Which biaxial strain in the (0001) plane gives CeYCo6B4 (P6/mmm) the volume per atom I wanted

To find the biaxial strain in the (0001) plane that brings the volume per atom of CeYCo6B4 (P6/mmm) to 10.57 Å³ (within 0.03 Å³), I ran a series of r2SCAN calculations in the unnamed code. I can only run the calculations at -3, -1.5, 0, +1.5 and +3 %, so the answer has to come from one of those settings.

My first run was at 0 %, which gives 10.75 Å³.

The current value is too high. I went to −3 % because stretching a crystal usually gives it more volume, and that run returned 10.42 Å³.

Linearly, the last two runs point to about −1.6 %. I used −1.5 %, the nearest available setting, which comes out at 10.59 Å³.

That falls inside the tolerance, and the search took three runs in total.